Using GPAW 26.7.0 with GLLB-SC, we change the biaxial strain in the (001) plane for ScInCu2O4 (C2/m) until its minimum direct gap lies within 0.010 eV of 3.018 eV. Relaxation of the structures had been done earlier, with LDA. You can run the calculation at -3, -2, -1 and 0 %, but at no other setting.

At 0 %, the first result is 2.921 eV.

Since the first run, at an extreme setting, came out too low, the search can only move in one direction. −1 % is next and yields 2.998 eV.

The change helped but was not enough. At −2 %, further along, the result is 3.051 eV.

Between the neighbouring settings −2 % and −1 % the result passes 3.018 eV, yet both miss the tolerance. The nearer is −1 % at 2.998 eV, and interpolating between them gives roughly −1.4 %.